I wanted to find the strain along [0001] under uniaxial stress at which Hg3Te2Se (P3m1) has a volume per atom of 31.51 Å³, give or take 0.02 Å³, and used LDA in CP2K 2026.2 to get there. My runs are limited to -3.6, -2.4, -1.2 and 0 %, with nothing in between.

At 0 % the first calculation gives 31.96 Å³. The result so far is too high, and stretching a crystal usually gives it more volume. That points to −2.4 %, and the run there gave 31.66 Å³. A straight line through the last two runs reaches the target at about −3.6 %. The nearest setting I can use is −3.6 %, which gives 31.51 Å³. That is within the tolerance, so I stopped there.

I've put every run from above into the table below, in chronological order.

```
strain (%)  volume per atom (Å³)
0                          31.96
−2.4                       31.66
−3.6                       31.51
```